We seek the pressure at which FeCo (CsCl type) attains a lattice parameter a of 2.807 Å to within 0.002 Å, determining it through rSCAN calculations in VASP. It should be kept in mind that the available settings are limited to 0, 3, 6 and 12 GPa.

The opening run is made at 0 GPa and returns 2.832 Å. The result so far was too high, and since pressure usually shortens the lattice parameters, the next run used 6 GPa, which gave 2.806 Å.

This value is within the tolerance of the target, so no further runs were needed, and the search was complete after two runs. Exactly 2.807 Å would, by interpolation between the runs, be attained near 5.77 GPa.